Controlling the mean nearest-neighbour distance of TiNbN2 (P4/mmm) with the biaxial strain in the (001) plane

For TiNbN2 (P4/mmm), we look for the biaxial strain in the (001) plane that brings the mean nearest-neighbour distance to 2.1491 Å, allowing a tolerance of 0.0020 Å. Each run is an optB86b-vdW calculation in VASP. Calculations can be run only at the settings -2.4, -1.6, -0.8 and 0 %.

The first run, at 0 %, gives 2.1547 Å. We know that stretching a crystal usually moves its atoms apart. With the current value too high, this points to -0.8 % as the next setting, and the run there gives 2.1500 Å. That lies close enough to the target of 2.1491 Å, and the search is complete after two runs.